Finding a target ionisation energy in films with (11-20) faces

Which of 8 films with (11-20) faces has an ionisation energy of 5.88 eV, within 0.02 eV? We calculate the ionisation energy one candidate at a time with HSE06 in VASP. The relaxed structures come from r2SCAN.

For each candidate, the band gap is known from earlier calculations:

\begin{tabular}{lrrr}
\hline
candidate & crystal structure & film & band gap (eV) \\
\hline
ZnCd4Te4Se(11-20) & R3m & 8.9 Å & 2.196 \\
Al2SbAs(11-20) & P3m1 & 10.4 Å & 1.711 \\
CdPbTeSe(11-20) & R3m & 8.5 Å & 1.669 \\
GaAlAs2(11-20) & R3m & 6.0 Å & 0.911 \\
Al2In3As3P2(11-20) & R3m & 8.3 Å & 1.972 \\
ScInO3(11-20) & R3m & 5.1 Å & 3.354 \\
InCdSbS(11-20) & R3m & 8.8 Å & 1.828 \\
TiSiC2(11-20) & P3m1 & 6.5 Å & 1.606 \\
\hline
\end{tabular}

For films with (11-20) faces, those with a larger band gap mostly have a higher ionisation energy. We use this to choose the next candidate.

The search begins with GaAlAs2(11-20). The result is 5.64 eV.

This is too low, so we pick a crystal with a larger band gap: TiSiC2(11-20), at 1.606 eV. It gives 4.56 eV.

For TiSiC2(11-20), the value moved away from the target. The band gap does not explain everything, so we keep searching. Since the result is too low, the next candidate has a larger band gap: ZnCd4Te4Se(11-20), at 2.196 eV, giving 5.87 eV.

The result meets the target of 5.88 eV, so this is our crystal.